### Selection from crystals that contain iron for a given transverse speed of sound

Search among 12 crystals that contain iron for a transverse speed of sound of 2.66 km/s within 0.06 km/s, calculating one candidate at a time with PET-OMat-S in UPET.

The candidates, with mean atomic mass as already known:

```
candidate	structure	mean atomic mass (u)
Fe5Co2Ni3	P2/m	57
InFe3C	Pm-3m	59
Fe2Ni2Pt5Si	P4/mmm	123
Mn3Fe5	Cmm2	56
MnFePt6	Fm-3m	160
MnFe2Co2	C2/m	57
Fe3CoB4	C222_1	34
FeNi2Mo2	C2/m	73
TaVFe2	P4/mmm	86
Al4FeOs	Pmc2_1	59
Li3Fe3PdO8	R-3m	28
LaSc2FeO6	R3	38
```

For crystals that contain iron, earlier results link a higher mean atomic mass mostly to a lower transverse speed of sound, which guides the next choice.

Beginning with Mn3Fe5, the result is 2.99 km/s. The result is too high, so FeNi2Mo2 follows, its mean atomic mass higher at 73 u. Result 2.85 km/s. The last two results, joined by a straight line, reach the target at a mean atomic mass of approximately 96 u. The next candidate is therefore TaVFe2 (86 u), giving 2.60 km/s. This is the crystal sought, found after three runs.